Calculations with LDA in SIESTA 5.4.2 were made for one candidate after another, to find among 11 crystals of four elements one with an effective hole mass of 0.227 mₑ within 0.050 mₑ. The crystal structures had been relaxed beforehand with PBEsol.

Values of the band gap, taken from earlier calculations, were available for all candidates and are listed below.

```json
[
  {"candidate": "MgPb3Te2Se2 (P3m1)", "band gap (eV)": 0.71},
  {"candidate": "HfSnPb2O6 (P4mm)", "band gap (eV)": 2.29},
  {"candidate": "SiGeSn2O6 (R3)", "band gap (eV)": 1.96},
  {"candidate": "AlInC3N6 (R3c)", "band gap (eV)": 2.26},
  {"candidate": "Sc3Al2InN6 (Cm)", "band gap (eV)": 1.08},
  {"candidate": "YScGaN3 (P3m1)", "band gap (eV)": 0.68},
  {"candidate": "Ga5SbAs2P2 (Cm)", "band gap (eV)": 0.41},
  {"candidate": "Mg6Zn2Te7Se (Imm2)", "band gap (eV)": 0.42},
  {"candidate": "Rb2CaHfSe4 (C2/m)", "band gap (eV)": 0.84},
  {"candidate": "BaSc2HfO6 (Pmc2_1)", "band gap (eV)": 3.42},
  {"candidate": "YAl2InN4 (P2/m)", "band gap (eV)": 1.25}
]
```

In earlier results for crystals of four elements, those with a larger band gap had mostly shown a larger effective hole mass. The candidates were selected on this basis. The first candidate, YScGaN3, gave an effective hole mass of 0.646 mₑ. The result exceeded the target, and Ga5SbAs2P2, whose band gap was 0.41 eV, was chosen for its smaller band gap. It gave 0.085 mₑ. The linear estimate from the last two results pointed to a band gap of about 0.48 eV, and Mg6Zn2Te7Se, whose band gap was 0.42 eV, came closest of the remaining crystals. It gave 0.289 mₑ. After three runs, the search was closed with no crystal found. The guiding rule and the earlier results placed the band gap of the wanted crystal between 0.41 eV and 0.42 eV. No candidate left to try lay in this interval. The nearest value obtained was 0.289 mₑ, for Mg6Zn2Te7Se.